The task is to find the pressure at which NaLiNbO2 (P3m1) has a change in volume per atom of -13.07 %, to within 0.50 %, using calculations with MACE-MPA-0 in MACE 0.3.16. For this task, the runs have been set up at 2.5, 5, 7.5 and 10 GPa and at no other settings.

We begin with a run at 7.5 GPa, which gives -7.95 %. That is above the target, but one point is not enough to know in which direction to move. A second run at 5 GPa gives -5.23 %. Fitting a straight line through the last two runs, we expect the target at about 12.2 GPa, so the next run is at 10 GPa, the nearest possible setting. It gives -13.35 %. This lies within the tolerance of the target, so the search ends here.